### Search for a target band gap among crystals of space group P6_3mc

The target was a band gap of 1.07 eV, within 0.10 eV, and the candidates were 12 crystals of space group P6_3mc. I calculated them one at a time with AM05 in VASP. The crystal structures had been relaxed with PBEsol before these calculations. The table below gives the known mean atomic mass of each candidate.

\begin{tabular}{lr}
\hline
candidate & mean atomic mass (u) \\
\hline
NbSiC2 & 36.3 \\
VSiC2 & 25.8 \\
SiC & 20.0 \\
Al2BN3 & 17.8 \\
CrN & 33.0 \\
Al2InN3 & 35.1 \\
ScAl2N3 & 23.5 \\
TaSiC2 & 58.3 \\
MoN & 55.0 \\
MgS & 28.2 \\
WN & 98.9 \\
GeSiC2 & 31.2 \\
\hline
\end{tabular}

For crystals of space group P6_3mc, a higher mean atomic mass had mostly gone with a smaller band gap in earlier results. I chose candidates with that in mind.

The first candidate was VSiC2, and its band gap came out as 0.00 eV.

Too low, so I moved to a lower mean atomic mass and tried Al2BN3, whose mean atomic mass is 17.8 u. The result was 4.26 eV.

A straight line through the last two results put the target at a mean atomic mass of about 23.8 u. Of the crystals left, ScAl2N3 came nearest (23.5 u), and it gave 3.20 eV.

No untried candidate had a mean atomic mass between 23.5 u and 25.8 u, which is where the results and the search rule placed the crystal we were after. I closed the search at that point. The closest value came from VSiC2, at 0.00 eV.